At which share of N replaced by P does the formation energy of TaNb3N4 (Pmm2) reach -0.9740 eV/atom, within 0.0200 eV/atom? We answer this with r2SCAN calculations in VASP 6.6.1. Only the settings 0, 25, 50 and 75 % are available, so the search is limited to these values.

We start at 0 % and get -1.3759 eV/atom. The value from the first run, made at the extreme setting, is too low. With only one direction left, we take 25 % next. The result is -1.0809 eV/atom. We keep going in the same direction, to 50 %, since the last step did not go far enough. The result is -1.0593 eV/atom. The value moved toward the target without reaching it, so we continue to 75 % and get -0.9704 eV/atom. This meets the target of -0.9740 eV/atom within the tolerance. The search is complete. Interpolation between the runs puts the exact value of -0.9740 eV/atom at roughly 74.0 %.